### Which of the crystals of space group Pmm2 has the formation energy we want?

Which of 12 crystals of space group Pmm2 has a formation energy of -0.55 eV/atom, within 0.04 eV/atom? Calculations with PBEsol in VASP, one candidate at a time, can find out.

The table below lists the mean atomic mass of each candidate, known beforehand.

| candidate | mean atomic mass (u) |
|---|---|
| YZrTaV | 103.01 |
| ZnNiPd2 | 84.23 |
| CaVAsBr | 61.46 |
| HfTiSi2 | 70.63 |
| Cd7Pd | 111.66 |
| CsGaTeO | 86.56 |
| Mg4Te3Se | 69.87 |
| In3Ag5Sb4 | 114.24 |
| In3Ag3Au2 | 132.75 |
| Fe2CoPt | 91.43 |
| Ta2W2Si3Ge | 110.81 |
| PdPtS2 | 91.41 |

Guided by earlier results for crystals of space group Pmm2, the search relies on the finding that those with a higher mean atomic mass mostly show a higher formation energy.

Starting with In3Ag3Au2, the calculation gives -0.08 eV/atom. Above the target, then. Next in line is Ta2W2Si3Ge, chosen for its lower mean atomic mass of 110.81 u, and it gives -0.17 eV/atom. Too high, then. Next is Fe2CoPt, whose mean atomic mass of 91.43 u is lower, and it yields -0.07 eV/atom. That result for Fe2CoPt does not fit the rule of thumb, showing that more than mean atomic mass is at play. More candidates remain to be tried. Since the value is above the target, Mg4Te3Se follows, its mean atomic mass of 69.87 u being lower. It returns -0.91 eV/atom. A straight line through the last two results puts the target at a mean atomic mass of about 79.11 u. Of the candidates left, ZnNiPd2 comes nearest (84.23 u), and it gives -0.19 eV/atom. By a linear estimate from the last two results, the target lies near a mean atomic mass of 77.05 u. The closest remaining candidate is HfTiSi2, at 70.63 u, which yields -0.57 eV/atom. This is the crystal the search was looking for, found after six runs.